8 crystals that contain sulfur are candidates. Target density: 3.97 g/cm³, within 0.10 g/cm³. Each is calculated in turn with PBE in the unnamed plane-wave code. Each candidate with its known mean atomic mass:

```
candidate,mean atomic mass (u)
Si2Te4S (P-3m1),85.5
Be6S (P31m),12.3
Mg2S3 (R-3m),29.0
Ga3S (Cu3Au type),60.3
ZnS3 (P-42_1m),40.4
Sb2S (Pn-3m),91.9
Mg2CdS3 (I4/mmm),42.9
CdHgS2 (P-4m2),94.3
```

For crystals that contain sulfur, earlier results link a higher mean atomic mass mostly to a higher density, which guides the next choice. The first candidate, Be6S, gives 1.82 g/cm³. The result is too low, so Ga3S follows, its mean atomic mass higher at 60.3 u. Result 5.00 g/cm³. The last two results, joined by a straight line, reach the target at a mean atomic mass of approximately 44.8 u. The next candidate is therefore Mg2CdS3 (42.9 u), giving 3.75 g/cm³. The search ended without a match after three runs. From the results so far and the search rule, the wanted crystal should have a mean atomic mass between 42.9 u and 60.3 u, but no untried candidate falls in that range. The closest result was that of Mg2CdS3, at 3.75 g/cm³.